# Screening crystals of the Cu3Au type that contain tantalum for a specified density

The aim here is to identify, among 10 crystals of the Cu3Au type that contain tantalum, a crystal whose density equals 5.055 g/cm³ within 0.300 g/cm³. Candidates are calculated one after another with PBE in the unnamed code. The following table lists the candidates together with their known mean atomic mass.

```
candidate	mean atomic mass (u)
TaCd3	129.5
CaTa3	145.7
SrTa3	157.6
LiTa3	137.4
CsTa3	168.9
BaTa3	170.0
Ba3Ta	148.2
Ta3Ga	153.1
TaSi3	66.3
Sr3Ta	111.0
```

Among crystals of the Cu3Au type that contain tantalum, a higher mean atomic mass has in earlier results mostly gone together with a higher density. The search draws on this tendency.

The search begins with BaTa3, whose density is calculated to be 12.848 g/cm³. This result is too high, so a crystal with a lower mean atomic mass is taken next: Sr3Ta, with a mean atomic mass of 111.0 u. It gives 5.002 g/cm³. Accordingly, this is the crystal that was looked for, and no further candidates need be examined.